We require the biaxial strain in the (001) plane that brings the mean nearest-neighbour distance of LaNi2As2 (P4/nmm) to 2.5536 Å (tolerance 0.0010 Å). Runs were made with VASP at the PBE level. Runs are limited to -3.6, -2.4, -1.2 and 0 %, and no intermediate settings are available.

At 0 % the result is 2.5726 Å. It is known that stretching a crystal usually moves its atoms apart. As the present value is too high, the next run uses -1.2 %, which returns 2.5702 Å. Moving the right way, but not far enough: the search continued to -2.4 %, giving 2.5649 Å. Still short of the target, though moving towards it. At -3.6 %, further on, the result is 2.5533 Å. That is close enough to the target, and the search stops at this point. By interpolation between the runs, the value would be exactly 2.5536 Å at roughly -3.57 %.

The following table summarises every run, in the sequence in which each was made.

| strain (%) | mean nearest-neighbour distance (Å) |
|---|---|
| 0 | 2.5726 |
| -1.2 | 2.5702 |
| -2.4 | 2.5649 |
| -3.6 | 2.5533 |